# Tuning the mean nearest-neighbour distance of CoAsP (P2_1) through the biaxial strain in the (001) plane

The question here is at which biaxial strain in the (001) plane the mean nearest-neighbour distance of CoAsP (P2_1) reaches 2.258 Å, within 0.002 Å, and we answer it with PET-OMat-S calculations in UPET. What we have to work with is a fixed set of settings, namely -3.6, -2.4, -1.2 and 0 %.

Beginning at 0 %, the result is 2.271 Å.

What we have so far is too high. Physics helps here: stretching a crystal usually moves its atoms apart. Following that, the next setting is -1.2 %, and it gives 2.257 Å. That is close enough, and with two runs made the search is finished.